# Finding the strain along [010] under uniaxial stress at which VPt (Pmma) reaches a set mean nearest-neighbour distance

Which strain along [010] under uniaxial stress brings the mean nearest-neighbour distance of VPt (Pmma) to 2.6717 Å, within 0.0005 Å? Calculations with MEAM, done in LAMMPS, settle this. Only the settings -1.6, -0.8, 0, +0.8 and +1.6 % can be computed.

First run at 0 %. Result: 2.6772 Å. The value is too high. We know that stretching a crystal usually moves its atoms apart. So we move to −1.6 %. The result is 2.6705 Å. Between −1.6 % and 0 % the value crosses the target. A run at −0.8 % follows and gives 2.6717 Å. This lies within the tolerance. The search is complete after three runs.